Tuning the density of Al2SbAs (R3m) by adjusting the biaxial strain in the (0001) plane

The target is a density of 3.933 g/cm³ for Al2SbAs (R3m), to within 0.009 g/cm³. Runs with PET-OMat-S+D3(BJ) in UPET at different values of the biaxial strain in the (0001) plane are used to locate it. The available settings for this search are -1.6, -0.8, 0, +0.8 and +1.6 %, so the answer has to be taken from these alone.

A first calculation at 0 % gives a value of 4.021 g/cm³. With the value too high, the choice of the next setting follows from the fact that stretching a crystal usually lowers its density. Accordingly, +0.8 % is tried next, and it yields 3.976 g/cm³. From a straight line through the latest two values, the target falls at roughly +1.56 %. Running the nearest setting, +1.6 %, gives 3.930 g/cm³. The result is close enough to the target of 3.933 g/cm³, and the search stops after three runs.